For 12 crystals of space group Cm, the mean nearest-neighbour distance is computed one by one with SevenNet-l3i5 using SevenNet, until a value of 2.4829 Å within 0.0200 Å is found. The mean atomic mass of each candidate is already known and is listed below.

| candidate | mean atomic mass (u) |
|---|---|
| ScIn3O6 | 48.5 |
| WSiGe | 94.9 |
| Ta4Co6CuRh | 103.7 |
| NiPt5Si2Ge2 | 123.6 |
| AlIn3N4 | 53.4 |
| W3GeSn2O15 | 52.5 |
| Ta3NbN4O4 | 63.0 |
| SnSiO3 | 39.0 |
| AlGaIn3P5 | 59.6 |
| Ta2Nb4S15 | 57.8 |
| SiGe3Sn2 | 80.6 |
| Ta2Nb2CN3 | 75.2 |

Earlier results for crystals of space group Cm show that a higher mean atomic mass mostly goes with a larger mean nearest-neighbour distance. This is used to guide the choice of candidates.

The first crystal calculated is SnSiO3, with a mean nearest-neighbour distance of 1.8072 Å. The value falls short of the target. Next, Ta4Co6CuRh is chosen for its higher mean atomic mass (103.7 u), and 2.4920 Å is obtained. This crystal is accordingly taken as the one that was looked for, and no further crystals are examined.